### Finding the pressure at which MgAlNi6C2 (P4/mmm) reaches a target volume per atom

We look for the pressure that brings the volume per atom of MgAlNi6C2 (P4/mmm) to 10.2 Å³ (tolerance 0.1 Å³), using PBE in Quantum ESPRESSO 7.5. Runs are possible only at 0, 5, 10 and 15 GPa.

The first run, at 0 GPa, gives 10.9 Å³. Because pressure lowers the volume per atom, a value that is too high calls for a step toward 5 GPa. That run yields 10.7 Å³.

By a straight line through the two latest runs, the target falls at about 17.5 GPa. The closest setting, 15 GPa, yields 10.2 Å³. That is within the tolerance. The search ends after three runs.